Screening of crystals of four elements for a target band gap

Target: a band gap of 2.984 eV, within 0.200 eV, among 10 crystals of four elements. Each candidate is calculated in turn with PBEsol in SIESTA 5.4.2. A separate r2SCAN relaxation preceded these calculations. The mean atomic mass of each candidate is already known and is listed below.

\begin{tabular}{lr}
\hline
candidate & mean atomic mass (u) \\
\hline
ZrHfSi2O8 (Pm) & 37.82 \\
NaLaHf2O6 (Imm2) & 61.49 \\
Ba2TiPbO6 (P4/mmm) & 62.57 \\
ZrHfTi2O8 (Pm) & 41.12 \\
VTlAgF6 (F-43m) & 53.02 \\
AlBiAsP (R3m) & 85.46 \\
Sr2HfTiO6 (Amm2) & 49.76 \\
YSc4InN6 (C2/m) & 38.97 \\
Sc2GaInO6 (R3) & 37.04 \\
Ti4NiPt3Ge4 (R3m) & 93.83 \\
\hline
\end{tabular}

Previous results for crystals of four elements indicate that a higher mean atomic mass mostly comes with a smaller band gap. Candidates were chosen with this in mind.

A first calculation, for ZrHfSi2O8, gives 4.129 eV. The result is too high, so a crystal with a higher mean atomic mass is taken next: Sr2HfTiO6, with 49.76 u. It gives 2.490 eV. From a straight line through the two latest results, a mean atomic mass of about 46.16 u is expected to meet the target. ZrHfTi2O8, with 41.12 u, is nearest among the remaining ones. Result: 2.866 eV. This crystal meets the target. The search was completed in three runs.